Using rev-vdW-DF2 in VASP, we calculate the effective electron mass of 8 crystals that contain sulfur one at a time until one reaches 0.26 mₑ, within 0.05 mₑ. The following table gives the band gap of every candidate, as found in earlier calculations.

| candidate | structure | band gap (eV) |
|---|---|---|
| HS | P4_12_12 | 3.286 |
| W4Te7S | Pm | 0.642 |
| SiS2 | P4_2/nmc | 1.543 |
| Mg2Sc2Te2S3 | P-3m1 | 1.503 |
| WMoTe2S2 | Cm | 0.904 |
| GeSnTeS | R3m | 0.358 |
| GaIn7S8 | Cm | 0.588 |
| Bi2SeSCl2 | Pmc2_1 | 1.731 |

Since earlier results for crystals that contain sulfur show that a larger band gap mostly comes with a larger effective electron mass, we choose the next candidate with this in mind.

The search starts with SiS2, for which the result is 0.38 mₑ. Since the result is above the target, we turn to a crystal with a smaller band gap, namely Mg2Sc2Te2S3 (1.503 eV). It gives 1.99 mₑ. The result for Mg2Sc2Te2S3 does not follow the expected trend and lies further from the target. So the band gap is not all that counts, and the search goes on. Since the result is above the target, we turn to a crystal with a smaller band gap, namely GeSnTeS (0.358 eV). It gives 0.28 mₑ. We have therefore found the crystal in question and can stop here.